A target formation energy among crystals that contain hafnium

Which of 12 crystals that contain hafnium has a formation energy of -0.85 eV/atom, within 0.10 eV/atom? The formation energy is calculated for one candidate at a time with PBE in the unnamed code.

We already know the mean atomic mass of each candidate. These values are listed here.

| candidate | structure | mean atomic mass (u) |
|---|---|---|
| ZrHfSi2 | P2_1/m | 81.47 |
| HfTiMoO6 | Imm2 | 46.48 |
| HfNbN2 | C2/m | 74.85 |
| Hf2Ta3MnSb2 | Pm | 149.79 |
| HfTi2TaNb2N6 | Pmm2 | 60.42 |
| Sr2HfTiO6 | Amm2 | 49.76 |
| SrHfFe2O6 | P4/mmm | 47.38 |
| Zr3HfSi3Ge | Pm | 76.13 |
| HfNbSi2 | Pmc2_1 | 81.89 |
| HfTiS4 | P-4m2 | 59.10 |
| HfSi3Ge2C2 | Pm | 54.00 |
| ZrHfZn2O6 | P4/mmm | 49.65 |

Earlier results for crystals that contain hafnium show that those with a higher mean atomic mass mostly have a higher formation energy. This rule guides the choice of the next candidate.

First, HfNbSi2 is calculated. The result is a formation energy of -0.68 eV/atom. Too high. Following the rule of thumb, we pick Zr3HfSi3Ge, with a lower mean atomic mass of 76.13 u. The result is -0.87 eV/atom. This matches the target of -0.85 eV/atom within the tolerance, so this crystal is the one we are looking for.